Which of 15 crystals of three elements has a minimum direct gap of 2.9 eV, within 0.2 eV? To answer this, candidates are calculated one after another using r2SCAN in the unnamed plane-wave code. Each structure had already been relaxed with PBEsol, and these calculations were performed on the resulting geometries.

The table below lists the known mean atomic mass of each candidate.

```
candidate  structure  mean atomic mass (u)
AlGaO3           R3c                 28.94
ZrSiC2        P6_3mc                 35.83
Ru2SiGe         P2_1                 75.71
WSnO5           Amm2                 54.65
CuAgCl2         R-3m                 60.58
Ge5SnSe6          Pm                 79.64
MgGeN2          R-3m                 31.24
Hf3Si3N8         P-6                 52.27
Pb2TeS          Pmmn                143.51
Zr3TiO8        I-42m                 37.46
MoPbO5          Amm2                 54.73
ScGaO3          C2/m                 32.54
GaIn4P5          R3m                 68.39
B2SbN3          C2/m                 30.90
Sr2ClF3          R3m                 44.61
```

Earlier results for crystals of three elements show that those with a higher mean atomic mass mostly have a smaller minimum direct gap, and this guides the choice of candidates. The search starts with Ge5SnSe6, which gives 0.2 eV. The result lies below the target. The next choice, Zr3TiO8, has a lower mean atomic mass of 37.46 u and gives 4.0 eV. Linear estimate from the last two results: mean atomic mass about 49.67 u. Closest remaining candidate: Hf3Si3N8, at 52.27 u. Result: 2.8 eV. This meets the target of 2.9 eV to within tolerance, and the search among the crystals ends.